### Search over strain along [100] under uniaxial stress for a target density of FeMo2B2 (P4/mbm)

Search over strain along [100] under uniaxial stress for FeMo2B2 (P4/mbm). Target density: 8.684 g/cm³ within 0.005 g/cm³. Each run is a PBEsol calculation in GPAW. Calculations can be done for -1, 0, +1 and +2 % and for no other settings.

The first run is at 0 %. It gives 8.751 g/cm³. Current value: too high. Since stretching a crystal usually lowers its density, the search moves toward +1 %. The run at +1 % gives 8.716 g/cm³.

A straight line through the last two runs reaches the target at about +1.9 %. The nearest available setting is +2 %. It gives 8.683 g/cm³. The target was 8.684 g/cm³. This result is within the tolerance. No further runs are needed.